Which share of Se replaced by Te gives ZnIn2Se4 (I-42m) a lattice parameter c of 12.4033 Å, within 0.0500 Å? Runs with r2SCAN in VASP settle it. The available settings are 0, 25, 50, 75 and 100 %, and no others can be run.

The search starts at 50 %, with a result of 11.8226 Å. Too low. One point gives no direction, so the next run is at 25 %, with 11.6929 Å. The last step moved away from the target, so the search turns to 75 % on the other side. It gives 12.1444 Å. The last step went the right way but not far enough. At 100 %, further on, the result is 12.3860 Å. That result is close enough to 12.4033 Å. The search stops after four runs.